Take 16 crystals that contain gallium. We're looking for a band gap of 4.35 eV, to within 0.10 eV. We compute one candidate at a time, with LDA in the unnamed plane-wave code.

For each candidate we already know the mean atomic mass. Here it is:

| candidate | mean atomic mass (u) |
|---|---|
| GaS (R-3m) | 50.9 |
| YGa (Cmcm) | 79.3 |
| GaAlN2 (P1) | 31.2 |
| ScGa (Cmcm) | 57.3 |
| GaPt (P2_13) | 132.4 |
| LiGaO2 (R-3m) | 27.2 |
| GaS (P6_3/mmc) | 50.9 |
| NaGa4 (I4/mmm) | 60.4 |
| GaAs (I-4m2) | 72.3 |
| InGa3N4 (P3m1) | 47.5 |
| GaN (I4mm) | 41.9 |
| ScGa3 (Cu3Au type) | 63.5 |
| Ga2Se3 (Imm2) | 75.3 |
| GaIn15O24 (R-3) | 54.4 |
| GaInP2 (Cm) | 61.6 |
| InGaP2 (R3m) | 61.6 |

Earlier results on crystals that contain gallium tell us something. Mean atomic masses and band gaps mostly move in opposite directions there. A higher mean atomic mass points to a smaller band gap. That guides the search.

Let's begin with GaAlN2. We get 3.20 eV.

That's below the target. We go for a lower mean atomic mass: LiGaO2, with 27.2 u. Result: 4.35 eV.

That is close enough to 4.35 eV. We are done after two runs.